This memo records a search for the pressure at which CaTi2PbO6 (P4/mmm) has a lattice parameter a of 5.5102 Å, within 0.0040 Å, using PBE in VASP 6.6.1. The accessible settings are limited to 0, 2, 4 and 8 GPa.

The search starts at 0 GPa, which gives 5.5515 Å.
Pressure usually shortens the lattice parameters. With the value too high, this points to 2 GPa as the next setting. Result: 5.5312 Å.
By a linear estimate, the target lies at about 4.1 GPa. Running at the nearest available setting, 4 GPa, gives 5.5118 Å.
The target of 5.5102 Å is met within tolerance, and the search stops here.

The table below lists every run described above, in order of execution.

| pressure (GPa) | a (Å) |
|---|---|
| 0 | 5.5515 |
| 2 | 5.5312 |
| 4 | 5.5118 |